We look for an electron–phonon coupling constant of 0.422, within 0.010, among 8 crystals of space group I4/mmm that contain platinum. The electron–phonon coupling constant is calculated with PBEsol in the unnamed plane-wave code, one candidate at a time. Earlier calculations give the Fermi velocity of each candidate. Here they are.

| candidate | mean Fermi velocity (×10⁵ m/s) |
|---|---|
| PdPt2 | 3.43 |
| NiCu2Pt | 3.16 |
| PtRhRu2 | 4.95 |
| Au3Pt | 8.75 |
| Ag3Pt | 8.96 |
| PdPt3 | 3.27 |
| Pt3Mo | 4.27 |
| Cu3Pt | 7.19 |

Earlier results for crystals of space group I4/mmm that contain platinum link the two properties the opposite way: a higher Fermi velocity mostly comes with a smaller electron–phonon coupling constant. This holds for crystals of space group I4/mmm that contain platinum, and we use it to guide the choice. First candidate: Pt3Mo. Its electron–phonon coupling constant is 0.324. That is too low. So next we pick a crystal with a lower Fermi velocity: PdPt3, at 3.27 ×10⁵ m/s. It gives 0.447. Using a straight line through the last two results, we aim for a Fermi velocity near 3.47 ×10⁵ m/s. The best match left is PdPt2, at 3.43 ×10⁵ m/s. It gives 0.422. This is the crystal we were looking for.